This search looks for the biaxial strain in the (0001) plane that gives TiAl3C3 (P6_3/mmc) a density of 3.635 g/cm³, within 0.009 g/cm³. All runs use MACE-MPA-0 in MACE. Only a fixed set of settings is available for runs, namely -2, -1, 0, +1 and +2 %.

Starting at +1 %, we get 3.490 g/cm³. Running 0 % next gives 3.536 g/cm³. The choice of side comes from the fact that stretching a crystal usually lowers its density, and the value before it was too low.

A linear estimate based on the last two runs lands at about -2.2 %. The run at the nearest setting, -2 %, gives 3.631 g/cm³. This is close enough to the target of 3.635 g/cm³, which ends the search after three runs.